The question here is the share of Pb replaced by Ba at which Pb3As2O8 (C2) attains a formation energy of -1.39 eV/atom, within 0.05 eV/atom, and it is answered by calculations with PBEsol in VASP. Runs could be performed at 0, 33.3, 66.7 and 100 % and at no other settings.

Starting at 66.7 %, the value obtained is -2.04 eV/atom.

This is too low, and one run does not show which way to go, so a second run is made at 0 %. It gives -1.36 eV/atom. The result falls within the tolerance, which concluded the search.